### Tuning the band gap of Na2Se (antifluorite) by biaxial strain in the (110) plane

This exercise finds the biaxial strain in the (110) plane giving Na2Se (antifluorite) a band gap of 2.020 eV, within 0.006 eV. All runs are PBEsol calculations in Quantum ESPRESSO 7.5. Only the settings -1, 0, +1 and +2 % are available for runs.

The first run, at 0 %, gives 2.008 eV.

Since the value is too low and the direction is unknown, we try +2 %. This gives 1.873 eV.

Moving this way made things worse, so we turn to -1 %. This gives 2.023 eV.

With 2.023 eV at -1 %, the target of 2.020 eV is met after three runs.